The target was a shear modulus of 75.4 GPa, within 4.0 GPa, among 11 crystals with the fluorite structure. Each candidate was calculated separately with LDA in VASP.

Before the search, the formation energy of each candidate was known from earlier calculations. The values were these.

| candidate | formation energy (eV/atom) |
|---|---|
| BaCl2 | -2.81 |
| TiO2 | -3.24 |
| CeO2 | -3.84 |
| NiSi2 | -0.46 |
| SrCl2 | -2.73 |
| HfO2 | -3.96 |
| CoSi2 | -0.62 |
| PdSn2 | -0.45 |
| ZrO2 | -3.87 |
| CaCl2 | -2.61 |
| RhSn2 | -0.46 |

Earlier results for crystals with the fluorite structure had shown that those with a higher formation energy mostly had a lower shear modulus. This guided the choice of candidates.

The search started with NiSi2, for which the result was 54.3 GPa.

A result that low called for a lower formation energy. The next candidate, CoSi2, with a formation energy of -0.62 eV/atom, gave 76.0 GPa.

This was the crystal that had been looked for, and the search ended.